**Locating the biaxial strain in the (110) plane at which CsAu (CsCl type) attains a target longitudinal speed of sound**

Calculations with PBEsol (Quantum ESPRESSO) are used to find the biaxial strain in the (110) plane that brings the longitudinal speed of sound of CsAu (CsCl type) to 1.94 km/s, within 0.01 km/s. Calculations are available only at the following settings: -2.4, -1.2, 0, +1.2 and +2.4 %.

Starting at 0 %, the calculation returns 1.85 km/s. Too low. To determine the trend, a second run is made at +2.4 %, yielding 1.75 km/s. From a straight line through the last two runs, the target lies at about -2.2 %. The run at -2.4 %, the closest available setting, gives 1.94 km/s. The target of 1.94 km/s is thus reached within tolerance after three runs.